Selecting from films that contain titanium by work function

Among 10 films that contain titanium, one with a work function of 3.9 eV is sought. The tolerance is 0.1 eV. Candidates are calculated one after another with PBEsol in SIESTA 5.4.2. For each candidate, the mean nearest-neighbour distance is already known from previous calculations. The table collects these values.

<table>
<tr><th>candidate</th><th>crystal structure</th><th>film</th><th>mean nearest-neighbour distance (Å)</th></tr>
<tr><td>TiVSi4(010)</td><td>Amm2</td><td>5.2 Å</td><td>2.479</td></tr>
<tr><td>HfTiNi2Si4(001)</td><td>–</td><td>10 Å, Hf at the surface</td><td>2.354</td></tr>
<tr><td>TiNiSi2(001)</td><td>–</td><td>10 Å, Ti at the surface</td><td>2.354</td></tr>
<tr><td>TiZn(110)</td><td>CsCl type</td><td>8.8 Å</td><td>2.678</td></tr>
<tr><td>LiTiO2(110)</td><td>P4/mmm</td><td>10.5 Å</td><td>1.973</td></tr>
<tr><td>Ti3CN2(001)</td><td>I4/mmm</td><td>19.1 Å</td><td>2.093</td></tr>
<tr><td>Ti2Ru2SiC(001)</td><td>–</td><td>7 Å, C at the surface</td><td>2.182</td></tr>
<tr><td>ZrTiNi2Si4(001)</td><td>–</td><td>10 Å, Zr at the surface</td><td>2.351</td></tr>
<tr><td>Ti3Ag(0001)</td><td>P6_3/mmc</td><td>9.6 Å</td><td>2.805</td></tr>
<tr><td>TiNbCu2(110)</td><td>P4mm</td><td>4.4 Å</td><td>2.535</td></tr>
</table>

Within films that contain titanium, the work function is mostly larger where the mean nearest-neighbour distance is larger. This rule from earlier results directs the search.

A first calculation for LiTiO2(110) yields a work function of 2.4 eV. Too low a value calls for a larger mean nearest-neighbour distance. The next candidate is TiNbCu2(110), at 2.535 Å. The result is 3.9 eV. The result matches the target of 3.9 eV within the tolerance. The search ends with this crystal.